We look among 15 crystals of space group P-62m for a transverse speed of sound of 3.1 km/s within 0.1 km/s, calculating one candidate after another with SevenNet-l3i5 in SevenNet 0.13.0.

Each candidate's volume per atom, taken from earlier calculations, is listed below.

| candidate | volume per atom (Å³) |
|---|---|
| Zr3Al3Ag2Pd | 18.59 |
| ZrNiP | 14.47 |
| Zr3Al3PdRh2 | 17.61 |
| RuRe5 | 14.92 |
| ZrZnP | 16.52 |
| Mg4AsCl5 | 25.62 |
| La3TiO6 | 20.54 |
| W6P5N | 13.47 |
| Ta5VN6 | 11.33 |
| ZrFeP | 14.22 |
| FeRhSi | 13.57 |
| ZrCuP | 15.16 |
| Ti4P2C | 13.69 |
| Ta6Si2B | 15.71 |
| FeRhGe | 14.45 |

Guide: for crystals of space group P-62m, earlier results show a lower transverse speed of sound mostly where the volume per atom is larger.

For ZrZnP, tried first, the transverse speed of sound comes out at 2.0 km/s. Too low. Next is Ta5VN6, whose volume per atom is smaller (11.33 Å³). Result: 3.1 km/s. This crystal is therefore the answer, found after two runs.